The question was which of 12 crystals that contain lithium had an effective electron mass of 0.56 mₑ, within 0.01 mₑ. I calculated the effective electron mass for one candidate at a time with PBE in ABINIT 10.8.3.

The table below lists the band gap of each candidate, taken from earlier calculations.

```
candidate      structure  band gap (eV)
Li6AsP             P-6m2            0.6
Li2Al2Se3S            Pm            1.0
NaLiCO3             C2/m            4.2
Li4SeS              R-3m            3.0
Li2S        antifluorite            3.4
Li2TaNbO6           P4mm            1.8
Li4AgBr5          I4/mmm            1.6
Li2Si2O5            Ccc2            5.2
Li3PSe2S2           Fmm2            1.8
LiCuCl2           P4/mmm            0.5
Li2SnTeO6             R3            1.7
Na7LiO4            P-43m            2.0
```

I relied on a trend seen in earlier results for crystals that contain lithium: a larger band gap mostly came with a larger effective electron mass. The first candidate was Li4AgBr5, and its effective electron mass came out as 0.39 mₑ. The result was below the target, so the next candidate needed a larger band gap. I chose Li2S (3.4 eV), which gave 0.40 mₑ. The result fell short, so the next pick was Li2Si2O5, which has a larger band gap (5.2 eV). That gave 0.56 mₑ. That matched the target of 0.56 mₑ within the tolerance, which made this crystal the answer.